We want to find the biaxial strain in the (010) plane at which Ta3Nb3C2N4 (Pm) has a mean nearest-neighbour distance of 2.083 Å, within 0.001 Å. The runs are done with PBE in VASP. Keep in mind that calculations are available only at -1.5, -1, -0.5 and 0 %, so the answer has to be one of these settings.

At 0 %, the first calculation yields 2.100 Å. So far the result is too high. Recall that stretching a crystal usually moves its atoms apart. Following that, we try -1 % next and obtain 2.088 Å. From the last two runs, a linear estimate gives roughly -1.42 %. The closest available choice is -1.5 %, where we find 2.083 Å. The result lies within the tolerance, and we are done.

Below, the runs described above are listed in the order in which they were carried out.

```
strain (%)	mean nearest-neighbour distance (Å)
0	2.100
-1	2.088
-1.5	2.083
```